For LaIr3 (R-3m), the share of La replaced by Ce is sought at which the lattice parameter a equals 5.41 Å within a tolerance of 0.01 Å. The lattice parameter a is calculated with PET-OMat-S using UPET. Calculations are available only at 0, 33.3, 66.7 and 100 %.

The first run, at 33.3 %, gives 5.38 Å.

This is below the target. As a single run does not show which direction to take, a second run is made at 0 %. It gives 5.41 Å. This satisfies the tolerance. The search therefore ends, having required two runs in total.